The task is to find the strain along [11-20] under uniaxial stress at which SiO2 (P6_422) has a uniaxial stress of -1.2 GPa, within 0.1 GPa, using PBEsol calculations in VASP 6.6.1. The search is confined to -1, -0.5, +0.5 and +1 %, as these are the only settings at which runs can be made.

A first calculation is made at +0.5 %. It returns 0.6 GPa. The result so far is too high, and physics points the way: more stretching needs more tensile stress. Moving accordingly to -0.5 % gives -0.6 GPa. Drawing a straight line through the last two results points to roughly -1.00 %. The closest setting on offer, -1 %, yields -1.2 GPa. This lands close enough to the target of -1.2 GPa, and the search stops there.